Calculations with PBEsol in GPAW 26.7.0 show at which strain along [001] under uniaxial stress the Fermi velocity of MnCo (CsCl type) comes to 2.959 ×10⁵ m/s, within 0.009 ×10⁵ m/s. Only the settings 0, +1.5, +3 and +4.5 % are available for runs.

At 0 %, the first run yields 3.155 ×10⁵ m/s. The search started from an extreme setting. That run gave a value that was too high. All remaining settings therefore lie on one side. The next choice was +1.5 %, which gave 3.116 ×10⁵ m/s.

This moved toward the target, but not far enough. We go further, to +3 %. The result is 3.043 ×10⁵ m/s. A linear estimate from the last two runs points to about +4.7 %. We run the closest setting, +4.5 %, and get 2.965 ×10⁵ m/s. The result lies within the tolerance. No further runs are needed.